The task is to find the biaxial strain in the (0001) plane at which the density of TaBrN (P-3m1) reaches 8.57 g/cm³, within 0.02 g/cm³. PBE+D3(BJ) calculations in VASP provide the answer. The available runs cover 0, +1.5, +3 and +4.5 % and no settings in between.

A first calculation at 0 % returns 8.77 g/cm³. The current result is too high, and stretching a crystal usually lowers its density. The search therefore tries +3 % next and obtains 8.42 g/cm³. A linear estimate from the last two results points to roughly +1.7 %, so the next run goes to +1.5 %, the closest available setting, and returns 8.57 g/cm³. That result meets the tolerance, and the search ends after three runs.

The table below lists every run described above, in the order we made them.

<table>
<tr><th>strain (%)</th><th>density (g/cm³)</th></tr>
<tr><td>0</td><td>8.77</td></tr>
<tr><td>3</td><td>8.42</td></tr>
<tr><td>1.5</td><td>8.57</td></tr>
</table>